Goal: find the share of Li replaced by Cu that gives LiNbO3 (R3c) a lattice parameter a of 5.1389 Å, to within 0.0007 Å. Each run is a PBEsol calculation in the unnamed code. The search is limited to 0, 7.14, 12.5 and 25 %. Runs at other settings are not possible.

First run: 25 %, giving 5.1478 Å. The first run used an end setting and gave a value that was too high. Only settings on one side remain. The next is 12.5 %, which gives 5.1415 Å. The linear estimate is about 7.3 %. We use 7.14 %, the nearest setting, and obtain 5.1387 Å. This is within the tolerance, so the search ends.